A target work function among films that contain tellurium

Among 15 films that contain tellurium, one with a work function of 3.6 eV is sought, within 0.1 eV. The work function comes from PBE runs in GPAW, one candidate after the other. Earlier calculations give the mean nearest-neighbour distance of each candidate:

| candidate | crystal structure | film | mean nearest-neighbour distance (Å) |
|---|---|---|---|
| YTe(11-20) | NiAs type | 4.2 Å | 3.01 |
| PdTe2(10-10) | CdI2 type | 7.1 Å | 2.67 |
| IrTe2(10-10) | CdI2 type | 3.4 Å | 2.59 |
| AgTe2Se(100) | I4/mmm | 11.7 Å | 2.84 |
| ZrSnTe(100) | P4/nmm | 6.2 Å | 2.96 |
| ZrTe(001) | Pnma | 10.6 Å | 2.87 |
| MnTe(11-20) | NiAs type | 4.2 Å | 2.76 |
| PdTeSe(010) | P2_1/c | 12.8 Å | 2.60 |
| Ti2SiTe6(010) | C2/m | 5.4 Å | 2.65 |
| InCuTe2(010) | C2/m | 6.2 Å | 2.73 |
| PtTe(11-20) | R-3m | 4.0 Å | 2.49 |
| TaTe4(110) | P4/mcc | 9.4 Å | 2.86 |
| Fe2TeSe(11-20) | P-6m2 | 6.0 Å | 2.35 |
| HfWTe8(110) | P422 | 9.3 Å | 2.82 |
| InTe(10-10) | NiAs type | 3.7 Å | 3.00 |

For films that contain tellurium, earlier results link a larger mean nearest-neighbour distance to a smaller work function in most cases, which helps pick the next candidate.

The search starts with IrTe2(10-10), which gives 5.1 eV.

Too high. Next comes YTe(11-20), with a larger mean nearest-neighbour distance of 3.01 Å. Result: 3.6 eV.

That matches 3.6 eV within the tolerance. The search stops after two runs.